# Matching the strain normal to the plane of CoO (R-3m) to a goal through the biaxial strain in the (0001) plane

The question here is at which biaxial strain in the (0001) plane the strain normal to the plane of CoO (R-3m) reaches 1.0 %, within 0.1 %. We answer it with PBEsol calculations in VASP. The available settings are limited to -1, -0.5, +0.5 and +1 %.

At +1 %, the first calculation yields −0.9 %. Our current value is too low, and a crystal that is stretched in a plane usually gets thinner across it. The search therefore moves to −0.5 %, which gives 0.5 %.

A straight line through the last two runs reaches the target at about −1.04 %. The nearest setting available is −1 %, which gives 0.9 %. This is close enough to the target, and no further runs are needed.

Here is a summary of all the runs above, kept in the order in which they were carried out.

| strain (%) | normal strain (%) |
|---|---|
| 1 | −0.9 |
| −0.5 | 0.5 |
| −1 | 0.9 |